Which of 8 crystals of space group I-42d that contain phosphorus has a minimum direct gap of 0.979 eV, within 0.100 eV? To find out, the minimum direct gap is calculated with HSE06 in VASP 6.6.1, one candidate at a time. All geometries had first been relaxed with PBEsol, a different method from the one used here.

The mean atomic mass of every candidate is already known and listed below.

```
candidate  mean atomic mass (u)
Ga2BiP                       95
Al2AsP                       40
Ga2SbP                       73
CuPN2                        31
In2AsP                       84
ZnSnP2                       62
Ga2AsP                       61
LiPN2                        16
```

Earlier results for crystals of space group I-42d that contain phosphorus show that those with a higher mean atomic mass mostly have a smaller minimum direct gap. This guides the choice of the next candidate.

1. For CuPN2, the first candidate, the result is 3.567 eV.
2. The value is above the target, so the next choice is Ga2SbP, with a higher mean atomic mass of 73 u, and it gives 1.733 eV.
3. If the last two results are joined by a straight line, the target falls at a mean atomic mass of roughly 90 u. Of the remaining crystals, Ga2BiP (95 u) is nearest, and it yields 0.538 eV.
4. A linear estimate from the last two results points to a mean atomic mass near 87 u. The closest remaining candidate is In2AsP, with 84 u, and its result is 0.934 eV.

That matches the target of 0.979 eV within the tolerance, so the search ends with this crystal.